Goal: find the biaxial strain in the (11-20) plane at which Li2ZnCdF6 (R3) has a density of 4.351 g/cm³, give or take 0.005 g/cm³. Method: SevenNet-l3i5 in SevenNet 0.13.0. For this check, the available settings are -1.5, -1, -0.5 and 0 %, so the answer has to come from one of those.

First run at -1.5 %: 4.388 g/cm³. Stretching a crystal usually lowers its density. Given that the value is too high, -1 % is the sensible next setting, and it gives 4.361 g/cm³. The last step went the right way but not far enough, so next is -0.5 %, further on. It gives 4.334 g/cm³. Neither -1 % nor -0.5 % gets within the tolerance, although the target of 4.351 g/cm³ lies between their results and the two settings are neighbours. Closest result: 4.361 g/cm³, from -1 %. By linear interpolation the target corresponds to about -0.81 %.